Crystals that contain aluminium screened for a target minimum direct gap

The task is to find a crystal among 10 crystals that contain aluminium whose minimum direct gap is 0.9 eV. A deviation of 0.1 eV is allowed. We calculate one candidate after another with G0W0@PBEsol in VASP 6.6.1. The atomic positions and cells had already been relaxed with PBEsol. The mean atomic mass is already known for each candidate. The table lists it.

```json
[
  {"candidate": "Al2SbP", "structure": "P-4m2", "mean atomic mass (u)": 52},
  {"candidate": "AlInCu2O4", "structure": "P-3m1", "mean atomic mass (u)": 42},
  {"candidate": "YAl3Ga2N6", "structure": "P3m1", "mean atomic mass (u)": 33},
  {"candidate": "Al4AsP3", "structure": "P3m1", "mean atomic mass (u)": 34},
  {"candidate": "Al2O3", "structure": "R3m", "mean atomic mass (u)": 20},
  {"candidate": "Al2InP3", "structure": "Imm2", "mean atomic mass (u)": 44},
  {"candidate": "Al3GaP4", "structure": "P-43m", "mean atomic mass (u)": 34},
  {"candidate": "AlGaB2N4", "structure": "Amm2", "mean atomic mass (u)": 22},
  {"candidate": "AlIn2SbP2", "structure": "Imm2", "mean atomic mass (u)": 73},
  {"candidate": "Sc2AlInN4", "structure": "P4/mmm", "mean atomic mass (u)": 36}
]
```

For crystals that contain aluminium, earlier results link two properties. A higher mean atomic mass mostly comes with a smaller minimum direct gap. We pick candidates with this in mind. AlInCu2O4 is calculated first. Its minimum direct gap is 2.6 eV. The result is above the target. The next candidate should have a higher mean atomic mass. We take Al2SbP, whose mean atomic mass is 52 u. It gives 1.2 eV. This is too high. So we pick a crystal with a higher mean atomic mass: AlIn2SbP2, with 73 u. It gives 0.9 eV. The result is close enough to the target. This crystal is the answer.